Target minimum direct gap for InN (wurtzite): search over pressure

The aim is to find the pressure at which the minimum direct gap of InN (wurtzite) reaches 0.80 eV, within 0.01 eV. This is determined by calculations with HSEsol in VASP. Structural relaxation preceded these calculations and was carried out with PBEsol. Runs can be performed at 0, 1.5, 3 and 4.5 GPa, and at no other setting.

Starting at 0 GPa, the calculation returns 0.68 eV. The first run used the extreme setting at one end of the available range, and its value was already too low. Only settings on one side of it could therefore raise the value, and the next run used 3 GPa, which gave 0.76 eV. A linear estimate based on the last two runs points to about 4.5 GPa, and the nearest available setting, 4.5 GPa, yields 0.80 eV. This is within the tolerance, and the search was stopped after three runs.

The following table summarizes every run described in the text, in the sequence in which it was performed.

| pressure (GPa) | minimum direct gap (eV) |
|---|---|
| 0 | 0.68 |
| 3 | 0.76 |
| 4.5 | 0.80 |